Using VASP and HSE06, we sought the thickness of a film with (11-20) faces at which the minimum direct gap of ZnAlPS (R3m) comes to 2.80 eV, with a tolerance of 0.02 eV. No setting other than 5.7, 9.6, 13.4 and 17.2 Å can be run.

The first run, at 17.2 Å, gives 2.99 eV.

With the first run at an extreme setting and its value too high, the search can only continue to one side. 9.6 Å gives 2.81 eV. The result is within tolerance, which ends the search after two runs.